For SiTe2 (CdI2 type), we looked for the strain along [11-20] under uniaxial stress at which the Fermi velocity was 5.365 ×10⁵ m/s, give or take 0.040 ×10⁵ m/s. We ran HISS+SOC in the unnamed code at one setting after another. We did not relax the structures in this step. They had already been relaxed with r2SCAN+D3(BJ). We could only run calculations at -2, -1, 0, +1 and +2 %, so we limited the search to these settings.

At 0 %, the first calculation gave 4.903 ×10⁵ m/s. Too low. One run did not tell us the direction, so we made a second one at -2 % and got 5.337 ×10⁵ m/s. This met the target of 5.365 ×10⁵ m/s within the tolerance, so we stopped.